The ionisation energy of films that contain lead: selecting a candidate with a desired value

To find a crystal with an ionisation energy of 4.525 eV, within 0.020 eV, among 8 films that contain lead, the candidates are calculated successively with PBE in CP2K 2026.2. Prior to these calculations, all structures were relaxed with PBEsol.

The table below lists the band gap of each candidate, taken from earlier calculations.

| candidate | crystal structure | film | band gap (eV) |
|---|---|---|---|
| MoPbO4(001) | I4_1/a | 9.0 Å | 2.44 |
| SnPbTeSe(11-20) | R3m | 8.8 Å | 0.76 |
| ZnPbPF(100) | P4/nmm | 7.9 Å | 1.23 |
| Sn2Pb3Te4Se(100) | I4mm | 4.5 Å | 0.98 |
| Pb2Bi2Te5(010) | Cm | 12.7 Å | 0.74 |
| Si2PbC3(11-20) | P3m1 | 9.9 Å | 0.47 |
| Sn4PbSe5(100) | I4/mmm | 4.2 Å | 1.17 |
| Pb5TeSe4(100) | C2/m | 6.3 Å | 0.53 |

Earlier results for films that contain lead show that those with a larger band gap mostly have a higher ionisation energy, and this guides the choice of candidates.

The first calculation, for Sn4PbSe5(100), gives an ionisation energy of 4.684 eV. Being too high, this value points to a crystal with a smaller band gap. Sn2Pb3Te4Se(100), with 0.98 eV, is calculated next and gives 4.617 eV. On a linear estimate, the target should be met at a band gap near 0.72 eV. Pb2Bi2Te5(010), with a band gap of 0.74 eV, is the nearest of the remaining crystals and gives 4.302 eV. A linear estimate from the last two results suggests a band gap of roughly 0.91 eV. Among the candidates left, SnPbTeSe(11-20) (0.76 eV) is nearest, and its calculation yields 4.536 eV. This crystal is therefore the one sought, and the search ends.